MACE-MPA-0 calculations in MACE 0.3.16, done one candidate at a time, are used to find which of 15 crystals of space group C2/m has a longitudinal speed of sound within 0.20 km/s of 5.89 km/s.

The table below gives the volume per atom for each candidate, taken from earlier calculations.

```
candidate   volume per atom (Å³)
Ti2NiS4                   16.182
VMnAlB2                    9.607
Hf4Al6AgAu                17.615
Ta3Nb4C7                  11.337
Ti6C5                     11.159
Y4BiAsO4                  19.543
NaScSn2O6                 14.737
ZrHf2TiN4                 11.377
FeAu3                     16.765
Li2ZrNiO4                 10.287
ZrSiSn2O8                 11.493
Ni3Cu2Sn2                 16.241
Mg4ZrSiO8                 11.143
Zr2Ti2NbN5                10.966
Sc2InCu3O6                13.586
```

We can use a trend from earlier results for crystals of space group C2/m: those with a larger volume per atom mostly show a lower longitudinal speed of sound.

Zr2Ti2NbN5 is the first candidate. Its result is 7.86 km/s.

Because the last result is too high, the next choice is NaScSn2O6, a crystal with a larger volume per atom (14.737 Å³). It gives 4.93 km/s.

We next take Sc2InCu3O6, whose volume per atom of 13.586 Å³ is closest to the linear estimate of 13.501 Å³ from the last two results. It gives 5.91 km/s.

That is within the tolerance, so the search ends with this crystal.